# Locating a required effective hole mass among crystals that contain hafnium

Target: an effective hole mass of 1.424 mₑ ± 0.060 mₑ. Candidates: 10 crystals that contain hafnium. Method: r2SCAN, the unnamed code, one candidate per run.

The candidates and their band gap, as obtained in earlier calculations, are set out below.

```json
[
  {"candidate": "Zr2HfSi3O12 (P2)", "band gap (eV)": 5.360},
  {"candidate": "HfTiSe4 (P2_1)", "band gap (eV)": 0.315},
  {"candidate": "BaHf2PbO6 (Imm2)", "band gap (eV)": 4.171},
  {"candidate": "Ba4ZrHf2PbO12 (I4/mmm)", "band gap (eV)": 3.034},
  {"candidate": "HfAlCN (P3m1)", "band gap (eV)": 0.364},
  {"candidate": "HfGeS4 (I4_1/a)", "band gap (eV)": 0.350},
  {"candidate": "BaSrHfSnO6 (P4/nmm)", "band gap (eV)": 3.248},
  {"candidate": "ZrHfSiGeO8 (I-4)", "band gap (eV)": 4.750},
  {"candidate": "HfSiGeSnO8 (Cmm2)", "band gap (eV)": 2.890},
  {"candidate": "LaHfNO2 (I2_12_12_1)", "band gap (eV)": 2.867}
]
```

Earlier results for crystals that contain hafnium show that those with a larger band gap mostly have a larger effective hole mass. This guides the choice of candidates.

First to be calculated is LaHfNO2, with 1.158 mₑ.

Below target. Next: BaSrHfSnO6, larger band gap (3.248 eV). Result: 1.425 mₑ.

That identifies the crystal in question, and the search stops here.